A search among crystals of space group Cm that contain oxygen for a prescribed effective electron mass

Using GPAW at the PBEsol level, we calculate the effective electron mass of 12 crystals of space group Cm that contain oxygen one at a time until a value of 0.21 mₑ, within 0.05 mₑ, is found.

The band gap of each candidate, known from earlier calculations, is listed below.

<table>
<tr><th>candidate</th><th>band gap (eV)</th></tr>
<tr><td>BaZr2PbO6</td><td>3.395</td></tr>
<tr><td>Ba2SrTi3O9</td><td>2.062</td></tr>
<tr><td>MgZn6CdO8</td><td>0.750</td></tr>
<tr><td>MgTi2ZnO6</td><td>3.140</td></tr>
<tr><td>K3TaNb2O9</td><td>1.988</td></tr>
<tr><td>MgZnCd2O4</td><td>0.372</td></tr>
<tr><td>TaIn2SbO8</td><td>1.467</td></tr>
<tr><td>YScO3</td><td>3.750</td></tr>
<tr><td>AlInO3</td><td>2.032</td></tr>
<tr><td>Mg3CdO4</td><td>1.341</td></tr>
<tr><td>Y2SiGeO7</td><td>4.428</td></tr>
<tr><td>Zn3In2GeO8</td><td>0.805</td></tr>
</table>

For crystals of space group Cm that contain oxygen, earlier data suggest that the effective electron mass is mostly larger where the band gap is larger, which is used to direct the search.

The first candidate, Mg3CdO4, gives an effective electron mass of 0.29 mₑ. The result is above the target, so Zn3In2GeO8, with a smaller band gap of 0.805 eV, is calculated next and gives 0.19 mₑ. This crystal therefore meets the criterion of 0.21 mₑ, and the search concludes after two runs.